## Selecting from crystals of space group P6/mmm by density

This section searches 13 crystals of space group P6/mmm for a density of 15.5 g/cm³, within 0.4 g/cm³. Each candidate is calculated in turn with PBE in GPAW 26.7.0.

Each candidate appears below with its known mean atomic mass.

| candidate | mean atomic mass (u) |
|---|---|
| Li3As | 24 |
| CaZn2 | 57 |
| YZn5 | 69 |
| LaZn3C2 | 60 |
| FeGe | 64 |
| Li3N | 9 |
| VP2 | 38 |
| ZrCo6Ge6 | 68 |
| AgBi2 | 175 |
| BaPt5 | 185 |
| ZrB2 | 38 |
| Li3P | 13 |
| YH2Cl | 32 |

The choice of candidates is guided by earlier results. For crystals of space group P6/mmm, those with a higher mean atomic mass mostly have a higher density. Candidate 1 is CaZn2, with a density of 4.3 g/cm³. Too low a value calls for a higher mean atomic mass. The next candidate is BaPt5, at 185 u. The result is 15.5 g/cm³. At 15.5 g/cm³, BaPt5 is within the tolerance. The search stops here.